Among 12 crystals that contain titanium, we look for a formation energy of -1.0668 eV/atom within 0.0500 eV/atom. Candidates are run one after another, with PET-OMAD-S in UPET. We already have the volume per atom of every candidate from earlier calculations. The table shows them.

| candidate | structure | volume per atom (Å³) |
|---|---|---|
| Ti3Sn | P6_3/mmc | 17.341 |
| TiAlRu2 | Heusler | 13.625 |
| Zr2Ti4NbN7 | R-3m | 10.162 |
| TiCu | CsCl type | 13.989 |
| Ti2BrN | P-6m2 | 13.228 |
| HfTi7S8 | P-6m2 | 14.641 |
| Ti2AlN | P6_3/mmc | 12.859 |
| HfTi2Ta3N6 | Pmm2 | 10.278 |
| ZrTi3Si2Ge2 | Pmm2 | 15.797 |
| ZrTiSi4 | Amm2 | 15.106 |
| Ti2TaPd3Ge3 | Amm2 | 15.306 |
| ZrTi2B6 | R-3m | 9.032 |

In crystals that contain titanium, a higher formation energy mostly goes with a larger volume per atom, according to earlier results. This guides the search.

First candidate: TiCu, with -0.0440 eV/atom. The value is above the target. We move to a smaller volume per atom and try ZrTi2B6 (9.032 Å³), which gives -1.0761 eV/atom. The result meets the target of -1.0668 eV/atom, so this is our crystal.